The question was which of 8 crystals of three elements reaches a formation energy of -0.8487 eV/atom within 0.0800 eV/atom, and we answered it by calculating one candidate at a time with PBE in Quantum ESPRESSO.

We already had the mean atomic mass of each candidate, listed here.

| candidate | mean atomic mass (u) |
|---|---|
| TaTlS3 (Pnma) | 96.3 |
| AlGaO3 (R-3c) | 28.9 |
| NaNbO2 (P6_3/mmc) | 37.0 |
| Ni9PtRu2 (P4/mmm) | 77.1 |
| Pd3PtSi4 (Pm) | 78.3 |
| CdNi2O4 (I4_1/amd) | 42.0 |
| Al3BN4 (Pm) | 18.5 |
| TiSiGe (Imm2) | 49.5 |

Earlier results for crystals of three elements show that those with a higher mean atomic mass mostly have a higher formation energy, which guides the choice among these candidates.

1. For Ni9PtRu2, the first candidate, the formation energy is 0.0687 eV/atom.
2. The result exceeds the target, so the next choice was TiSiGe, with its lower mean atomic mass of 49.5 u. It gives -0.3046 eV/atom.
3. Since the result is too high, we chose AlGaO3, whose mean atomic mass is lower at 28.9 u, and obtained -2.2940 eV/atom.
4. A straight line through the last two results puts the target at a mean atomic mass of about 43.9 u. Of the remaining candidates, CdNi2O4 (42.0 u) comes nearest, and it gives -0.8240 eV/atom.

This is within the tolerance, so the crystal sought has been found after four runs.